The biaxial strain in the (11-20) plane required for the mean nearest-neighbour distance of La3ScO6 (R-3) to reach 2.220 Å, within a tolerance of 0.001 Å, is located by a series of PBE runs in Quantum ESPRESSO. The accessible settings were limited to -1.5, -1, -0.5 and 0 %, and no intermediate values were considered.

An initial run at 0 % yields 2.235 Å.
The value obtained so far was too high. Since stretching a crystal usually moves its atoms apart, the search was moved to −1 %, where 2.225 Å was obtained.
From a straight line through the two most recent results, the target is expected at about −1.50 %. At −1.5 %, the nearest available setting, 2.220 Å is obtained.
With this value, the target of 2.220 Å is reached within the tolerance after three runs, and the search was stopped.

The runs are summarized below in chronological order.

```
strain (%)  mean nearest-neighbour distance (Å)
0                                         2.235
−1                                        2.225
−1.5                                      2.220
```